ZnO (P4_2/mnm): setting the density by varying the biaxial strain in the (001) plane

The aim is to find the biaxial strain in the (001) plane that brings the density of ZnO (P4_2/mnm) to 5.395 g/cm³, with a tolerance of 0.008 g/cm³. Runs were done with PBEsol in VASP. Only a fixed set of settings can be used for the runs, namely 0, +1, +2 and +3 %.

At 0 %, a value of 5.445 g/cm³ is obtained. The value so far is too high. Since stretching a crystal usually lowers its density, the next run uses +2 %, which gives 5.343 g/cm³. A straight line through the last two runs reaches the target at about +1.0 %. The nearest available setting is +1 %, which gives 5.394 g/cm³. That lies within the tolerance, and no further runs were needed.